Search over strain along [111] under uniaxial stress for a target transverse strain in ZnIn2S4 (spinel)

Goal: find the strain along [111] under uniaxial stress at which the transverse strain of ZnIn2S4 (spinel) reaches -0.40 %, within 0.04 %. Calculations with PET-OMAD-S in UPET 0.3.1 are used to answer this. Of all possible settings, only -1.6, -0.8, +0.8 and +1.6 % can be used in a run.

At -1.6 %, the first calculation returns 0.42 %. Current result is too high, and a crystal that is stretched in one direction usually shrinks across it. That points to +0.8 %, which comes out at -0.20 %. From the last two runs, a linear estimate gives roughly +1.57 %. The closest setting that can be run is +1.6 %, and it yields -0.41 %. This meets the tolerance. Search finished.